Target: an in-plane stress of −9.320 GPa for TiNbCN (Cm), to within 0.900 GPa. Variable: biaxial strain in the (001) plane. Calculations: r2SCAN, VASP 6.6.1. Calculations are available only at -1.5, -0.75, +0.75 and +1.5 %.

The first run, at +0.75 %, gives 4.228 GPa. The result is too high. The next setting, −1.5 %, was taken on the side indicated by the fact that more stretching needs more tensile stress. It gave −9.232 GPa. This meets the target within the tolerance. No further runs were made.